Selection among crystals that contain gallium by band gap

The aim is to identify which of 11 crystals that contain gallium has a band gap of 1.6 eV, within 0.1 eV. The band gap is calculated for one candidate at a time, using HSE06 in VASP 6.6.1. The atomic positions and cell parameters were fixed at the result of a preceding relaxation with PBEsol. The table below gives the known mean atomic mass of every candidate.

| candidate | structure | mean atomic mass (u) |
|---|---|---|
| GaAgSe2 | Cm | 83.9 |
| MgGa2Te4 | I-4 | 96.3 |
| AlGaSbN | Pmm2 | 58.1 |
| Ga5InSb5N | Pmm2 | 90.5 |
| LiGa2AgO4 | P3m1 | 39.8 |
| YScGaN3 | Cmmm | 40.9 |
| MgGa4CdO8 | F-43m | 38.8 |
| Ga4SbAs3 | I-42m | 78.2 |
| YScGaN3 | P3m1 | 40.9 |
| Al2GaInN4 | R3m | 36.8 |
| Ga4Bi2SbP | I-42m | 106.2 |

Previous calculations on crystals that contain gallium show a tendency for the band gap to be smaller when the mean atomic mass is higher. This tendency informs the choice of the next candidate.

1. For AlGaSbN, the first crystal considered, the calculation gives 0.0 eV.
2. Being below the target, this result points to a crystal with a lower mean atomic mass. Al2GaInN4, whose mean atomic mass is 36.8 u, gives 2.2 eV.
3. This is too high, so a crystal with a higher mean atomic mass is chosen next: YScGaN3 (Cmmm), with a mean atomic mass of 40.9 u. It gives 1.6 eV.

This crystal is therefore the one sought, and the search ends after three runs.